I looked for the biaxial strain in the (100) plane at which NiCu (P4/mmm) has a mean nearest-neighbour distance of 2.47 Å, within 0.01 Å. The runs used PBE in Quantum ESPRESSO. The calculations can only be done at 0, +1.5, +3 and +4.5 %, so those are the values to pick from.

The first run, at 0 %, gave 2.50 Å. The value from the first run was too high, and that run already used an extreme setting. So the search can only go one way. +3 % comes next and gives 2.45 Å. A straight line through the last two runs reaches the target at about +1.8 %. The nearest available setting is +1.5 %. It gave 2.47 Å. This lies within the tolerance of the target. The search took three runs.

This table sums up the runs above, in order.

```
strain (%),mean nearest-neighbour distance (Å)
0,2.50
3,2.45
1.5,2.47
```